**Which of the crystals of space group Pmm2 reaches a target volume per atom**

Which of 11 crystals of space group Pmm2 has a volume per atom of 16.625 Å³, within 0.900 Å³? We calculate the volume per atom candidate by candidate with r2SCAN in VASP 6.6.1. For each candidate we already know the mean atomic mass, given below:

| candidate | mean atomic mass (u) |
|---|---|
| BaPbPI | 126 |
| AlInBiAs | 106 |
| Al2CuAg | 56 |
| BaCaTi2O6 | 37 |
| Nb3MoN4 | 54 |
| Co6NiPt | 76 |
| CdHg3Te3S | 141 |
| MgSnSeS | 64 |
| TiRuMo2CN | 61 |
| TaNb3P4 | 73 |
| Zr3Hf2Ti3Si8 | 62 |

For crystals of space group Pmm2, earlier results link a higher mean atomic mass with a larger volume per atom in most cases. The next choice relies on this. We start with MgSnSeS. The calculation gives 23.843 Å³. This is too high, so we take a crystal with a lower mean atomic mass next: BaCaTi2O6, whose mean atomic mass is 37 u. It gives 12.327 Å³. A linear estimate from the last two results places the target near a mean atomic mass of 47 u. We take Nb3MoN4, the closest remaining candidate at 54 u, and obtain 10.661 Å³. The result for Nb3MoN4 moves away from the target, against the rule of thumb. The mean atomic mass is not all that counts. We continue the search. Since the result is too low, we go to a higher mean atomic mass: Zr3Hf2Ti3Si8, at 62 u, gives 16.818 Å³. The result lies within the tolerance. We take this crystal as the answer and end the search.